Question: which of 11 crystals of space group R3 has a mean nearest-neighbour distance of 2.621 Å, within 0.030 Å? The mean nearest-neighbour distance is calculated for one candidate at a time, with PET-MAD-S 1.6 in UPET. Known mean atomic masses of the candidates:

\begin{tabular}{lr}
\hline
candidate & mean atomic mass (u) \\
\hline
Ga7As3P4 & 60 \\
AlGaIn2O6 & 42 \\
Zn3SeS2 & 57 \\
AlGa3O6 & 33 \\
AlGaIn2Se6 & 80 \\
MgCdW2O6 & 60 \\
Ag3SI & 97 \\
AlGaIn2S6 & 52 \\
ScAl2GaO6 & 26 \\
Ga2InP3 & 58 \\
Au4SnSb & 171 \\
\hline
\end{tabular}

For crystals of space group R3, earlier results link a higher mean atomic mass with a larger mean nearest-neighbour distance in most cases. Candidates are picked with this in mind. Starting with AlGaIn2Se6, the mean nearest-neighbour distance comes out at 2.580 Å. The result lies below the target. The next candidate therefore has a higher mean atomic mass: Ag3SI, at 97 u, which gives 2.642 Å. Close enough to 2.621 Å, so this crystal is the answer. Stopped after two runs.